## Ga3AsP2 (Cmc2_1): adjusting share of Ga replaced by In to reach a set formation energy

At what share of Ga replaced by In does Ga3AsP2 (Cmc2_1) have a formation energy of −0.252 eV/atom, within 0.009 eV/atom? PBEsol runs in VASP are used to find out. Runs are possible only at 0, 16.7, 66.7, 83.3 and 100 %.

A first calculation at 100 % returns −0.193 eV/atom.

Already at an end of the range, the first run gave a value that is too high. That leaves settings on one side only. Next is 83.3 %, which gives −0.216 eV/atom.

Drawing a straight line through the last two results puts the target at about 57 %. The run at 66.7 %, the nearest setting, gives −0.246 eV/atom.

Close enough to −0.252 eV/atom. The search stops after three runs.

Every run mentioned so far is collected in the following table, first to last.

| share replaced (%) | formation energy (eV/atom) |
|---|---|
| 100 | −0.193 |
| 83.3 | −0.216 |
| 66.7 | −0.246 |